Which of 10 crystals of three elements has a mean nearest-neighbour distance of 2.520 Å, within 0.030 Å? To answer this, I calculated the mean nearest-neighbour distance of one candidate after another with SevenNet-l3i5 in SevenNet. The following table lists the mean atomic mass of each candidate, which was known before the search.

| candidate | mean atomic mass (u) |
|---|---|
| TiPd2Sn (Heusler) | 95 |
| InCuAu2 (P3m1) | 143 |
| Ba3In2O6 (I4/mmm) | 67 |
| TiGeO4 (P-42_1m) | 31 |
| MgTiN2 (P6_3/mmc) | 25 |
| Pt2SiGe (P2_1/m) | 123 |
| Ag3Au3Sn2 (R3m) | 144 |
| B4SbAs5 (R3m) | 54 |
| NaCrO2 (R-3m) | 27 |
| LiFeAs (P4/nmm) | 46 |

Among crystals of three elements, a higher mean atomic mass has mostly gone with a larger mean nearest-neighbour distance in earlier results, and I chose candidates accordingly. Starting with InCuAu2, I obtain 2.767 Å. To bring the result down, I turned to TiPd2Sn, which has a lower mean atomic mass of 95 u. Its result is 2.803 Å. This does not follow the rule of thumb: TiPd2Sn lies further from the target. The mean atomic mass alone therefore does not decide the result, and I continued. Since the result exceeds the target, the next candidate has a lower mean atomic mass. I took LiFeAs (46 u) and obtained 2.541 Å. That is within the tolerance of the target, and I stopped the search at this crystal.